The mean nearest-neighbour distance of SiO2 (P6_222) as a function of biaxial strain in the (0001) plane, and where it meets the target

For SiO2 (P6_222), we look for the biaxial strain in the (0001) plane that brings the mean nearest-neighbour distance to 1.6226 Å, allowing a tolerance of 0.0006 Å. Each run is a calculation with PBEsol in the unnamed code. The calculations are limited to a fixed set of settings, namely -2.4, -1.2, 0, +1.2 and +2.4 %, and no values in between are available.

The first run, at 0 %, gives 1.6154 Å.
The value so far is too low. Since stretching a crystal usually moves its atoms apart, the next setting should lie on the side this indicates, and so we take +1.2 %, which gives 1.6187 Å.
A straight line through the last two runs reaches the target at about +2.6 %. The nearest available setting is +2.4 %, and it gives 1.6222 Å.
That lies within the tolerance of the target, so the search ends here.

It helps to have the runs side by side, so here they are in the order in which they were performed.

```
strain (%),mean nearest-neighbour distance (Å)
0,1.6154
1.2,1.6187
2.4,1.6222
```